**Which biaxial strain in the (0001) plane gives Zr3Hf2CN4 (R-3m) the wanted density**

This section looks for the biaxial strain in the (0001) plane at which the density of Zr3Hf2CN4 (R-3m) is 9.594 g/cm³, within 0.010 g/cm³. All runs use PET-MAD-S 1.6 in UPET. The accessible settings are limited to -1, -0.5, 0, +0.5 and +1 %, and no intermediate values can be run.

The search starts at 0 %, which gives 9.562 g/cm³.
It is known that stretching a crystal usually lowers its density. With the current value too low, the search moves to -0.5 %, and the run returns 9.622 g/cm³.
The search ends without a match. Settings -0.5 % and 0 % are neighbours, and their results bracket the target of 9.594 g/cm³, yet both fall outside the tolerance. Of the two, -0.5 % comes closest at 9.622 g/cm³. Linear interpolation places the target at about -0.27 %.